The question is which pressure gives Ba2HfTiO6 (P4/mmm) a density of 7.49 g/cm³, within a tolerance of 0.02 g/cm³. Each step is a calculation with PBE, carried out in VASP 6.6.1. Runs are available at 0, 2.5, 5, 7.5 and 10 GPa and at no other settings.

To begin with, a run at 0 GPa gives 7.08 g/cm³. It is known that pressure raises the density. Since the value found so far is too low, the search shifts accordingly to 2.5 GPa, where the result is 7.18 g/cm³. A linear estimate from the last two runs points to roughly 10.3 GPa, so the next run uses the nearest available setting, 10 GPa, and yields 7.48 g/cm³. That falls inside the tolerance, which brings the search to a close.